The question here is at which biaxial strain in its plane the band gap of WSeS (single layer) reaches 1.43 eV, within 0.02 eV. We answer it with PBEsol+SOC calculations in VASP. The settings available for a run are 0, +0.8, +1.6 and +3.2 %, and nothing in between.

At 0 %, the first calculation comes out at 1.48 eV.
With the first run at the end of the range already too high, every remaining candidate lies on one side. The workflow picks +0.8 % and obtains 1.44 eV.
This meets the target within the tolerance. The search took two runs in total.